## Matching a wanted formation energy within crystals that contain molybdenum

We search 13 crystals that contain molybdenum for a formation energy of -1.09 eV/atom, within 0.05 eV/atom, calculating one candidate after another with PBE in CP2K 2026.2.

Listed below is the known mean atomic mass for each of the candidates.

| candidate | structure | mean atomic mass (u) |
|---|---|---|
| Ti2WMoSi8 | C222 | 50 |
| CrRu6Mo | Pmm2 | 94 |
| HfMoS5 | Pm | 62 |
| TiMoN2 | Imm2 | 43 |
| Hf4Mo3C3N4 | I4mm | 78 |
| HfTa2Mo3C6 | Pm | 75 |
| ReMo | CsCl type | 141 |
| ZrMo2N3 | P-3m1 | 54 |
| HfTiMoN3 | Imm2 | 61 |
| La3Mo2N3O4 | Immm | 60 |
| NbMoSiC | Pmm2 | 57 |
| TaW2Mo | P4mm | 161 |
| HfMoSe5 | I4mm | 96 |

We can use what is known for crystals that contain molybdenum. In earlier results, those with a higher mean atomic mass mostly had a higher formation energy, so that is how we pick.

The first candidate is Hf4Mo3C3N4, and its formation energy comes out as -0.85 eV/atom.

Since that is too high, we choose HfMoS5, with a lower mean atomic mass of 62 u, and obtain -0.59 eV/atom.

The result for HfMoS5 moved away from the target, against the rule of thumb, so mean atomic mass is not all that counts. We continue. Since that is too high, we choose TiMoN2, with a lower mean atomic mass of 43 u, and obtain -1.09 eV/atom.

The search stops with this crystal, since it is the one we were looking for.